Here we search for the thickness of a film with (10-10) faces that gives ZnSe (wurtzite) a minimum direct gap of 1.64 eV, within 0.03 eV, using PBE in VASP 6.6.1. Only the settings 3.5, 7, 10.5 and 14 Å are available for runs.

The first run, at 7 Å, gives 1.81 eV. The result lies above the target. A second run at 3.5 Å shows which way to go: it gives 2.22 eV.

Wrong direction. Going to the other side, at 10.5 Å, gives 1.64 eV. That is close enough to 1.64 eV, so we stop.